Using PBE+D3(BJ) in VASP, I vary the strain along [1-100] under uniaxial stress until the band gap of Ga2SeS (P3m1) is 1.021 eV to within 0.010 eV. I can only run the calculations at -1, 0, +1 and +2 %.

First setting tried: 0 %. Result: 1.104 eV. Above target. One run is not enough to choose a direction, so next is +1 %, giving 1.017 eV. Close enough to 1.021 eV. Search done.